The question here is which of 13 crystals of three elements has a Debye temperature of 218 K, within 10 K. The Debye temperature is calculated for one candidate at a time with PET-MAD-S 1.6 in UPET 0.3.1. Each candidate's mean atomic mass is already known and serves as a guide. The values are listed below.

```
candidate  structure  mean atomic mass (u)
CdPbSe2         R-3m                 119.4
Y4GaN5           R3m                  49.5
TiZnBr6          R-3                  74.1
ScIn5N6         P31m                  58.6
AlIn2Sb3       P-3m1                 103.7
In2CdO4       spinel                  58.0
SrW2O6          C2/m                  61.3
Sc3InC         Pm-3m                  52.3
Y4P2Se3        P-43m                  72.7
Al4As3P           Cm                  45.5
ZnHg4Se5         R3m                 126.3
Au4IN          I-4m2                 154.8
SrCaBi          Imm2                 112.2
```

Among crystals of three elements, earlier results show that those with a higher mean atomic mass mostly have a lower Debye temperature. This guides the choice of the next candidate.

The search starts with ZnHg4Se5, and the calculation gives 157 K.

Since the result lies below the target, a crystal with a lower mean atomic mass is taken next: SrCaBi, at 112.2 u, which gives 207 K.

From the last two points, a linear estimate suggests a mean atomic mass of roughly 109.1 u. The candidate nearest to this is AlIn2Sb3, with 103.7 u, and its result is 217 K.

This crystal satisfies the target within the tolerance, which ends the search after three runs.